### Searching crystals that contain carbon for a target bulk modulus

Which of 14 crystals that contain carbon has a bulk modulus of 244.8 GPa, within 5.0 GPa? We calculate the bulk modulus candidate by candidate with PET-OMat-S in UPET 0.3.1. For each candidate, the formation energy is known from earlier calculations. The table lists these values.

```json
[
  {"candidate": "Ti7C2N5", "structure": "C2/m", "formation energy (eV/atom)": -1.55},
  {"candidate": "Ge4C", "structure": "C2/m", "formation energy (eV/atom)": 0.37},
  {"candidate": "TiWSiC3", "structure": "P3m1", "formation energy (eV/atom)": 0.12},
  {"candidate": "NbSi4C5", "structure": "P3m1", "formation energy (eV/atom)": -0.09},
  {"candidate": "Nb3VC2N2", "structure": "Cm", "formation energy (eV/atom)": -0.65},
  {"candidate": "Ti2NbCN2", "structure": "P3m1", "formation energy (eV/atom)": -1.30},
  {"candidate": "Hf2TiCN2", "structure": "P-3m1", "formation energy (eV/atom)": -1.53},
  {"candidate": "HfNb2C3", "structure": "Immm", "formation energy (eV/atom)": -0.70},
  {"candidate": "ZrTa3C4", "structure": "Pmmm", "formation energy (eV/atom)": -0.73},
  {"candidate": "Zr2Si3C5", "structure": "P3m1", "formation energy (eV/atom)": -0.07},
  {"candidate": "Ti4CN3", "structure": "C2/m", "formation energy (eV/atom)": -1.58},
  {"candidate": "Ta2Nb3V2C7", "structure": "R3m", "formation energy (eV/atom)": -0.52},
  {"candidate": "Si8GeC7", "structure": "Pm", "formation energy (eV/atom)": -0.05},
  {"candidate": "TaNbMo2C2", "structure": "P3m1", "formation energy (eV/atom)": -0.37}
]
```

Among crystals that contain carbon, a higher formation energy has mostly gone together with a lower bulk modulus in earlier results, and the search makes use of this.

The search opens with NbSi4C5. Its bulk modulus is 197.5 GPa.

The result lies below the target. We move to a lower formation energy and choose Nb3VC2N2 (-0.65 eV/atom), which yields 294.9 GPa.

A straight line through the last two results puts the target at a formation energy of about -0.36 eV/atom. Among the remaining candidates TaNbMo2C2 comes nearest (-0.37 eV/atom), and it gives 241.3 GPa.

With its value inside the tolerance around the target of 244.8 GPa, this crystal completes the search after three runs.